This section searches 11 crystals of three elements for one with a maximum zone-centre phonon frequency without LO shift of 251.2 cm⁻¹, within 20.0 cm⁻¹, calculating one candidate at a time with PBE in VASP 6.6.1.

From earlier calculations, the mean nearest-neighbour distance of every candidate is already known, as listed below.

| candidate | structure | mean nearest-neighbour distance (Å) |
|---|---|---|
| AlGaNi2 | Heusler | 2.51 |
| HgPdPb4 | I422 | 3.08 |
| LuSbO4 | P2_12_12 | 2.03 |
| Y4Bi3Sb | Pm-3m | 3.15 |
| ScClO | P4/nmm | 2.37 |
| TiAl2Ni | P3m1 | 2.60 |
| Sr3SnO | Pm-3m | 2.80 |
| Hf3PtS8 | R-3m | 2.49 |
| RuTeSe | Pmn2_1 | 2.55 |
| ZnHgSb | P4/nmm | 2.95 |
| Li2SnN2 | P-3m1 | 2.11 |

Since earlier results for crystals of three elements show a lower maximum zone-centre phonon frequency without LO shift mostly where the mean nearest-neighbour distance is larger, the candidates are chosen with this in mind.

First comes Li2SnN2, whose maximum zone-centre phonon frequency without LO shift comes out as 557.4 cm⁻¹. Too high. Moving to a larger mean nearest-neighbour distance, the next choice is TiAl2Ni (2.60 Å), which yields 328.3 cm⁻¹. The last two results, joined by a straight line, point to a mean nearest-neighbour distance of about 2.76 Å. Taking Sr3SnO (2.80 Å), the closest remaining, gives 235.9 cm⁻¹. This is the crystal that was looked for, and the search ends here.